### A crystal with a target elastic constant C33 among crystals of three elements

Here 10 crystals of three elements are screened for an elastic constant C33 of 36 GPa, within 7 GPa. The elastic constant C33 of each candidate is computed separately with optB88-vdW in CP2K 2026.2. The candidates are listed below together with their volume per atom. Each value is taken from earlier calculations.

| candidate | structure | volume per atom (Å³) |
|---|---|---|
| GeSnN2 | R-3m | 13.7 |
| HfSnSe4 | P-3m1 | 26.5 |
| Pt4Se5S3 | P3m1 | 20.8 |
| BaTiS3 | P3m1 | 24.2 |
| SnSeS | P3m1 | 25.5 |
| ReSnS4 | P-6m2 | 20.8 |
| GaAlP2 | P-4m2 | 20.9 |
| B2PN | R3m | 8.9 |
| Sn3Se5S | P3m1 | 26.8 |
| SrIBr | P3m1 | 41.0 |

Among crystals of three elements, a larger volume per atom mostly goes with a lower elastic constant C33, as earlier results show. The search uses this to choose the next candidate.

The first calculation is for GeSnN2. It yields an elastic constant C33 of 212 GPa. Since the result is too high, GaAlP2 is chosen next for its larger volume per atom of 20.9 Å³. It yields 125 GPa. A straight line through the last two points indicates a volume per atom of about 28.3 Å³, and Sn3Se5S, whose volume per atom of 26.8 Å³ is the nearest among the rest, returns 28 GPa. Line through the last two results: volume per atom ≈ 26.3 Å³. Nearest candidate left is HfSnSe4 at 26.5 Å³. It gives 33 GPa. This value is within the tolerance. The search thus ends after four runs with this crystal.